Which of these 8 crystals of space group I4_1/amd has a band gap of 2.72 eV, to within 0.20 eV? We work through them one at a time with LDA in GPAW. The atomic positions and cell shapes used here were obtained earlier with r2SCAN. For every candidate we already know the mean atomic mass. It is listed below.

| candidate | mean atomic mass (u) |
|---|---|
| BiO2 | 80 |
| BaAg2O2 | 77 |
| YPO4 | 31 |
| BaAu2O2 | 113 |
| HfO2 | 70 |
| BaCu2O2 | 59 |
| BaLi2O2 | 37 |
| Pb | 207 |

Among crystals of space group I4_1/amd, a higher mean atomic mass mostly goes with a smaller band gap, according to earlier results. This tells us where to look first. We begin with BaAg2O2 and obtain 1.76 eV. To bring the value up we choose a lower mean atomic mass: BaCu2O2 has 59 u and gives 1.34 eV. This goes against our rule of thumb: BaCu2O2 took us away from the target. So the mean atomic mass is only a rough guide, and the search goes on. To bring the value up we choose a lower mean atomic mass: YPO4 has 31 u and gives 5.78 eV. Drawing a straight line through the last two points, we expect the target near a mean atomic mass of 50 u. So we take BaLi2O2 (37 u) and get 2.73 eV. That is within the tolerance, so this is the crystal we were looking for.